For Al8As5P3 (Pm), the question is which strain along [001] under uniaxial stress gives a volume per atom of 22.187 Å³, within 0.020 Å³. Calculations with PET-OMat-S, run in UPET, are used to answer it. For this question, results exist at -3.6, -2.4, -1.2 and 0 % only.

At 0 %, the starting point, the result is 22.503 Å³.
The value so far is too high. Since stretching a crystal usually gives it more volume, the next setting to try is -1.2 %, which gives 22.348 Å³.
The last two results, joined by a straight line, reach the target at about -2.4 %. Taking the nearest available setting, -2.4 %, gives 22.192 Å³.
This is within the tolerance, so the search ends here.